Step by step: choosing the strain along [001] under uniaxial stress for a wanted density in LaFeSi (P4/nmm)

The task: find the strain along [001] under uniaxial stress at which LaFeSi (P4/nmm) has a density of 6.229 g/cm³, give or take 0.006 g/cm³. Calculations with SevenNet-0, run in SevenNet, will answer it. In this tutorial, the only settings we can run are -4.5, -3, -1.5 and 0 %.

At −1.5 %, the first run comes out at 6.189 g/cm³. So far the value is too low. Since stretching a crystal usually lowers its density, the next setting should lie on the side this points to, so we try −3 %. It gives 6.231 g/cm³. That is within the tolerance of the target, so the search is finished.